This search looks among 8 crystals with the zinc-blende structure for one whose transverse speed of sound is 2.6 km/s within 0.1 km/s, calculating candidates one by one with SevenNet-l3i5+D3(BJ) in SevenNet 0.13.0. Each candidate's mean atomic mass, already known, appears in the table below.

\begin{tabular}{lr}
\hline
candidate & mean atomic mass (u) \\
\hline
GaAs & 72.3 \\
GaN & 41.9 \\
BAs & 42.9 \\
ZnO & 40.7 \\
InN & 64.4 \\
SiC & 20.0 \\
AlAs & 51.0 \\
InAs & 94.9 \\
\hline
\end{tabular}

For crystals with the zinc-blende structure, earlier results indicate that the transverse speed of sound is mostly lower where the mean atomic mass is higher, and the search made use of this.

1. We begin with InAs, which gives 1.9 km/s.
2. This is too low, so a crystal with a lower mean atomic mass comes next: InN, whose mean atomic mass is 64.4 u. It gives 2.6 km/s.

With 2.6 km/s, InN meets the target of 2.6 km/s, and the search ends after two runs.